Screening crystals of three elements for a given mean nearest-neighbour distance

The task is to pick out, from 12 crystals of three elements, a crystal whose mean nearest-neighbour distance is 2.7515 Å within 0.0500 Å. Candidates are run one after another with PET-OMAD-S in UPET 0.3.1. Candidates with their known mean atomic mass:

| candidate | mean atomic mass (u) |
|---|---|
| Pb2TeSe (P4/mmm) | 155.2 |
| WMoO6 (Fm-3m) | 47.0 |
| B3P2N (P3m1) | 18.1 |
| Ca4TeS3 (Pm-3m) | 48.0 |
| In8As7P (Pm) | 92.1 |
| PdIrO2 (R-3m) | 82.7 |
| MgSb2O6 (C2/m) | 40.4 |
| TiAgIr2 (P4/mmm) | 135.0 |
| K4CdAs2 (R-3m) | 59.8 |
| MoGeC2 (P3m1) | 48.2 |
| Ti2SiO6 (C2) | 24.4 |
| AgAsSe2 (R3m) | 85.2 |

Within crystals of three elements, earlier results suggest that a higher mean atomic mass mostly means a larger mean nearest-neighbour distance. Candidates picked with that in mind.

1. Started with B3P2N. Its mean nearest-neighbour distance comes out at 1.7677 Å.
2. Result below target. Next candidate AgAsSe2, whose mean atomic mass of 85.2 u is higher. It gives 2.7254 Å.

Match found: this is the crystal that was looked for. Search closed.